I searched 9 crystals of space group C2/m for one with an effective electron mass of 0.660 mₑ, allowing 0.030 mₑ either way. The effective electron mass of each candidate came from a separate GLLB-SC calculation in GPAW 26.7.0. Before these calculations, the structures were relaxed with rev-vdW-DF2, which is a different method from the one used for the values here.

We already have the minimum direct gap of each candidate from previous calculations. They are:

```
candidate   minimum direct gap (eV)
PtSn3Se8                        1.3
CdSnBr4                         4.0
SnPbBr4                         3.8
BaSn2PbF8                       6.5
GeSn3O4                         3.2
SnPbCl4                         4.6
GeSnBi4S8                       1.2
GeSnBi4Se8                      0.7
GeSnBi4Te8                      0.8
```

A helpful pattern from earlier work on crystals of space group C2/m is that those with a larger minimum direct gap mostly have a larger effective electron mass. We can use that to decide which candidate to try.

I started with SnPbBr4, which gives 0.514 mₑ. This is less than the target, which points toward a larger minimum direct gap. SnPbCl4, with 4.6 eV, gives 0.850 mₑ. Drawing a straight line through the last two points, the target should lie near a minimum direct gap of 4.1 eV. The closest remaining candidate is CdSnBr4 at 4.0 eV, which gives 0.653 mₑ. This crystal is the answer, since its result is within the tolerance of the target.